# Which of the crystals of three elements has the wanted Debye temperature

Task: pick out, from 15 crystals of three elements, one with a Debye temperature of 509.39 K (within 10.00 K). The Debye temperature comes from LDA runs in SIESTA, one crystal per run. Below is the volume per atom for each candidate. These values come from earlier calculations.

| candidate | structure | volume per atom (Å³) |
|---|---|---|
| IrRuO4 | Cmmm | 10.180 |
| Ni2RuGe6 | P-3m1 | 15.507 |
| CoPtGe2 | P2_1 | 14.111 |
| HfPtGe | half-Heusler | 18.565 |
| IrRuO4 | I4_1md | 10.155 |
| B2AsN | P-4m2 | 9.301 |
| GaInN2 | P3m1 | 13.165 |
| SnSiO4 | F-43m | 22.390 |
| GePbC2 | P-4m2 | 14.745 |
| In3AsN2 | I-4m2 | 18.900 |
| CuAg2Sn | Pmm2 | 16.479 |
| MgSiAs2 | I-42d | 23.009 |
| CoSiGe | P4/nmm | 13.299 |
| MgZnSe2 | Pmc2_1 | 24.030 |
| RbAlO2 | Fd-3m | 15.751 |

For crystals of three elements, earlier results link volume per atom and Debye temperature. Where the volume per atom is larger, the Debye temperature is mostly lower. That steers the search.

Start with MgZnSe2. The calculated Debye temperature is 244.70 K.

Too low. The next candidate should have a smaller volume per atom. We take CuAg2Sn (16.479 Å³), which gives 247.91 K.

That is too low. So we pick a crystal with a smaller volume per atom: IrRuO4 (Cmmm), whose volume per atom is 10.180 Å³. It gives 508.21 K.

So this crystal is the one sought. We stop here.